Among 13 films that contain oxygen, we look for one whose work function lies within 0.09 eV of 3.89 eV. The calculations use Quantum ESPRESSO at the PBE level, one candidate at a time.

The mean nearest-neighbour distance of each candidate is known from earlier calculations and is listed below.

| candidate | crystal structure | film | mean nearest-neighbour distance (Å) |
|---|---|---|---|
| Mg3Zn2O5(100) | C2/m | 4.4 Å | 1.8959 |
| Sr2CoReO6(100) | I4/m | 5.6 Å | 1.9224 |
| NaAgO(110) | half-Heusler | 10.1 Å | 2.2676 |
| WO3(11-20) | P6/mmm | 5.0 Å | 1.8222 |
| TiRuO4(010) | Cmmm | 6.7 Å | 1.8916 |
| BaMnO3(11-20) | P6_3/mmc | 11.5 Å | 2.0711 |
| VWO4(010) | Cmmm | 10.3 Å | 1.9430 |
| NbMnO4(100) | I-4m2 | 5.9 Å | 1.8693 |
| HfNbO4(101) | P4/mmm | 8.7 Å | 2.1341 |
| Co3NiPd2O6(100) | C2/m | 14.2 Å | 1.8931 |
| PtIrO4(100) | Cmmm | 9.7 Å | 1.9940 |
| ZnO(110) | rock salt | 7.7 Å | 2.0836 |
| YO(001) | rock salt | 14.5 Å | 2.3530 |

The choice of candidate is guided by earlier results for films that contain oxygen: in these, the mean nearest-neighbour distance and work function mostly move in opposite directions, so a larger mean nearest-neighbour distance points to a smaller work function. The first candidate is Co3NiPd2O6(100), with a calculated work function of 5.01 eV. The result lies above the target. We therefore move to a larger mean nearest-neighbour distance and try BaMnO3(11-20) (2.0711 Å), which gives 4.40 eV. Drawing a straight line through the two most recent results points to a mean nearest-neighbour distance near 2.2199 Å. We therefore try NaAgO(110) (2.2676 Å) and obtain 3.57 eV. A straight line through the last two results puts the target at a mean nearest-neighbour distance of about 2.1918 Å. Of the remaining candidates, HfNbO4(101) comes closest (2.1341 Å), and it gives 3.92 eV. As this falls within the tolerance, the search ends with this crystal after four runs.